**A hunt through crystals of space group I-4 for a given formation energy**

The search covers 12 crystals of space group I-4. The goal is a formation energy of -0.91 eV/atom, within 0.04 eV/atom. One by one, candidates get a PBE calculation in the unnamed code. Earlier calculations give the volume per atom of each candidate. The table lists them.

```
candidate  volume per atom (Å³)
ScPS4                     25.61
K2HgSiSe4                 31.33
CrAsO4                    17.52
AuPS4                     23.98
Zr2SiGeO8                 10.42
KIn2AgTe4                 39.86
Si5GeN8                   10.06
KIn2AgSe4                 32.17
Ga2CdSe4                  27.00
GaInHgTe4                 35.88
ZrSi5N8                   10.73
KIn2AgS4                  28.02
```

For crystals of space group I-4, earlier results point one way. When the volume per atom is larger, the formation energy is mostly higher too. That helps decide which candidate to try. KIn2AgS4 comes first. It gives -0.64 eV/atom. The result is above the target. We turn to a crystal with a smaller volume per atom: AuPS4, at 23.98 Å³. Its result is -0.03 eV/atom. Against expectation, AuPS4 moved the value away from the target. The volume per atom is only part of the story. We keep looking. To bring the value down, we need a smaller volume per atom. ZrSi5N8 has 10.73 Å³ and gives -0.92 eV/atom. This is the crystal the search was looking for.